### A search over the biaxial strain in the (0001) plane for a given minimum direct gap of YBe2N2Cl (P-6m2)

Using PBE in VASP, we searched for the biaxial strain in the (0001) plane at which the minimum direct gap of YBe2N2Cl (P-6m2) equalled 1.55 eV within 0.02 eV. Calculations were limited to the settings -1.6, -0.8, 0, +0.8 and +1.6 %.

We began at +1.6 % and obtained 1.89 eV. With the first run at the end of the available range and its result too high, every remaining candidate lay on one side. We took +0.8 % next and obtained 1.79 eV.

A straight line through the last two runs reached the target at about -1.12 %. The nearest available setting was -0.8 %, which gave 1.56 eV. With the result inside the tolerance around the target of 1.55 eV, the search finished after three runs.